Calculations with PBE in VASP are performed on one candidate at a time to find which of 10 crystals of space group Pm-3n has a density of 10.6 g/cm³, within 0.3 g/cm³.

Known values of the mean atomic mass for the candidates are collected in the following table.

```
candidate  mean atomic mass (u)
Sn3C                         92
GaN                          42
Ti                           48
RbP3                         45
Ba                          137
PtRu3                       125
Zn3Al                        56
Li                            7
Sc3W                         80
Sm3Ta                       158
```

For crystals of space group Pm-3n, it is known from earlier results that the density is mostly higher where the mean atomic mass is higher. This relation served as a guide in the search. Calculation of PtRu3 as the first candidate yields 14.2 g/cm³. To lower the result, a crystal with a lower mean atomic mass is selected: Sc3W (80 u). Its calculation yields 6.3 g/cm³. A straight line through the last two results places the target at a mean atomic mass of about 104 u. Of the remaining candidates, Sn3C comes nearest (92 u) and gives 6.6 g/cm³. After three runs, the search was concluded without a match. A mean atomic mass between 92 u and 125 u is indicated for the sought crystal by the guiding rule and the data collected, but no untried candidate lies within that range. The nearest result was that of PtRu3, 14.2 g/cm³.